The question is which share of La replaced by Y brings the mean nearest-neighbour distance of LaN (rock salt) to 2.6472 Å, within 0.0100 Å. Calculations with PBE in VASP answer it. The set of possible settings is limited to 0, 25, 50, 75 and 100 %.

Run one is at 100 %. It gives 2.4523 Å.

The first setting lay at the edge of the range. The resulting value was too low. The search could only continue in one direction. It continued with 50 %. The value there is 2.5609 Å.

A straight line through the last two runs reaches the target near 10 %. The nearest available setting is 0 %. It gives 2.6526 Å.

This meets the target of 2.6472 Å within the tolerance. The search stops after three runs.